## HfWO4 (Pc): locating a target in-plane stress as a function of biaxial strain in the (010) plane

For HfWO4 (Pc), the biaxial strain in the (010) plane yielding an in-plane stress of 2.981 GPa to within 0.500 GPa is sought. PET-MAD-S 1.6 calculations with UPET are used for this purpose. Calculations were restricted to -1.6, -0.8, +0.8 and +1.6 %.

A value of 5.272 GPa results from the initial calculation at +1.6 %. The current value was too high. Given that more stretching needs more tensile stress, a run at +0.8 % was carried out, and 2.688 GPa was found. The result falls within the tolerance, and the search was terminated at this point. Interpolation between the runs places a value of exactly 2.981 GPa at about +0.891 %.